Search over biaxial strain in the (001) plane for Ti2SiGe (Pmmm): the mean nearest-neighbour distance should come to 2.6083 Å within 0.0020 Å. Calculations: r2SCAN, VASP. The available settings are -0.5, 0, +0.5 and +1 %, and no runs can be made at other values.

Starting at 0 %, the result is 2.6201 Å. The value so far is too high. Since stretching a crystal usually moves its atoms apart, the next setting is -0.5 %, which gives 2.6078 Å. That lies close enough to the target of 2.6083 Å, and the search stops here after two runs.